Goal: a density of 15.108 g/cm³ (within 0.500 g/cm³) for Mo (bcc), to be reached by adjusting the share of Mo replaced by Au. All runs used LDA in Quantum ESPRESSO. Runs were possible only at 0, 25, 50, 75 and 100 %.

A first calculation at 75 % gave 17.555 g/cm³. Too high. With only one point the direction was not known, so a second run followed at 50 %, giving 15.252 g/cm³. This result was close enough to the target of 15.108 g/cm³, within the tolerance, and the search was finished.